## Searching crystals of space group I-4m2 for a given lattice thermal conductivity at 300 K

We want to find, among 12 crystals of space group I-4m2, a crystal with a lattice thermal conductivity at 300 K of 16 W/(m K), allowing 2 W/(m K) either way. The lattice thermal conductivity at 300 K is calculated one candidate after another with PET-OMat-S in UPET 0.3.1. The transverse speed of sound of every candidate is already known from earlier calculations, and the values are collected in the following table.

| candidate | transverse speed of sound (km/s) |
|---|---|
| AlGa2In2P5 | 3.1 |
| AlGa2AsP2 | 3.4 |
| AlIn2P3 | 3.0 |
| AlGa2In2Sb5 | 2.1 |
| Al2InP2N | 3.4 |
| GaB2SbAs2 | 3.4 |
| Zn3TeS2 | 2.4 |
| Al2InAsP2 | 3.3 |
| AlGa2In2N5 | 3.7 |
| AlGa2In2As5 | 2.5 |
| AlGa2As2P | 3.1 |
| Zn2HgTe3 | 1.7 |

Earlier results give a useful hint here. For crystals of space group I-4m2, a higher transverse speed of sound mostly goes together with a higher lattice thermal conductivity at 300 K, so we can use the transverse speed of sound of each candidate to guide the choice.

The first candidate is AlGa2In2Sb5, and its lattice thermal conductivity at 300 K comes out as 10 W/(m K).

We are below the target and therefore move to a higher transverse speed of sound. For Zn3TeS2, at 2.4 km/s, we find 9 W/(m K).

This time the rule of thumb fails: Zn3TeS2 lies further from the target than before, so the transverse speed of sound cannot be all that counts. The search continues. We are below the target and therefore move to a higher transverse speed of sound. For AlGa2In2As5, at 2.5 km/s, we find 15 W/(m K).

This is the crystal we were looking for, and it took three runs to find it.